Among 9 crystals that contain yttrium, we looked for a crystal whose electronic permittivity came to 5.082, to within 0.030, running r2SCAN+D3(BJ)-ATM in the unnamed plane-wave code for one candidate at a time.

Earlier calculations had already given us the minimum direct gap of all the candidates. They are listed here.

```
candidate  structure  minimum direct gap (eV)
NaYO2           R-3m                    5.254
Y2CdS4        spinel                    1.567
YAuO2           R-3m                    3.002
YCuO2           R-3m                    2.951
YV2InO8          I-4                    2.525
LuYV2O8          I-4                    3.059
YV2GaO8          I-4                    2.279
YAgO2           R-3m                    3.519
YCuO2       P6_3/mmc                    3.019
```

For crystals that contain yttrium, earlier results suggested that when the minimum direct gap was larger, the electronic permittivity was mostly lower. That steered the choice.

The first candidate was YV2GaO8, and its electronic permittivity came out as 5.372. Since the result was above the target, we moved to a larger minimum direct gap and took YCuO2 (R-3m) (2.951 eV), which gave 4.647. The linear estimate from the last two results gave a minimum direct gap of about 2.548 eV for the target. Nearest among the rest was YV2InO8, at 2.525 eV, with a result of 4.968. Here is how this one ended. We were aiming for 5.082, and by then the results and the search rule had narrowed the minimum direct gap to the range from 2.279 eV to 2.525 eV. None of the candidates still untried fell inside it, so the search stopped. The closest value came from YV2InO8, with 4.968.